# Screening crystals of four elements by density

Here the task is to find, among 11 crystals of four elements, a crystal whose density is 5.49 g/cm³, with a tolerance of 0.20 g/cm³. Each candidate is calculated separately with optB88-vdW, running VASP 6.6.1.

For every candidate the mean atomic mass is known in advance, as the following table shows.

```
candidate	mean atomic mass (u)
ScZnAsSe (R3m)	66
AlIn2AsP2 (I-4m2)	66
Al2InAsP2 (P3m1)	51
AlSiPbH (P3m1)	66
Li2ScRhO4 (P-3m1)	28
CdPb2SeS2 (P-3m1)	112
YScInN3 (P3m1)	48
GaInSbAs (P3m1)	95
TiTaWN3 (Pm)	76
Sr2MnFeO6 (Fm-3m)	38
HfW2Si3Ge3 (I4mm)	94
```

Within crystals of four elements, earlier results point to a trend: the mean atomic mass and the density mostly increase together. I choose the next candidate with this in mind.

1. My first choice is TiTaWN3, with a result of 12.20 g/cm³.
2. That is too high, so I turn to a crystal with a lower mean atomic mass: Li2ScRhO4, at 28 u. It gives 3.82 g/cm³.
3. A linear estimate from the last two runs gives a mean atomic mass of about 38 u. The closest candidate still available is Sr2MnFeO6, at 38 u, and it comes out at 5.62 g/cm³.

This is close enough to the target of 5.49 g/cm³, so I stop here with this crystal after three runs.